Sought among 10 crystals of space group Cmcm: a maximum zone-centre phonon frequency without LO shift of 129.6 cm⁻¹, within 20.0 cm⁻¹. Candidates are calculated one at a time with PET-OMat-S in UPET.

Each candidate's mean nearest-neighbour distance is already known from earlier calculations:

| candidate | mean nearest-neighbour distance (Å) |
|---|---|
| WSiGe | 2.6533 |
| CoHSe2 | 2.0718 |
| CaSi6 | 2.4888 |
| LiZrCuS3 | 2.4113 |
| SrBi2 | 3.3610 |
| Ta3GeN | 2.2685 |
| LaGa2Co | 2.6233 |
| Ta2AlC3 | 2.1732 |
| BaNiSeO | 2.3408 |
| Fe3B | 2.1018 |

For crystals of space group Cmcm, earlier results link a larger mean nearest-neighbour distance mostly to a lower maximum zone-centre phonon frequency without LO shift. The choice of candidates follows this.

1. Starting with Ta2AlC3: maximum zone-centre phonon frequency without LO shift 699.7 cm⁻¹.
2. Above the target, so a larger mean nearest-neighbour distance is tried next. SrBi2, at 3.3610 Å, gives 123.9 cm⁻¹.

Close enough to 129.6 cm⁻¹, so this is the crystal sought.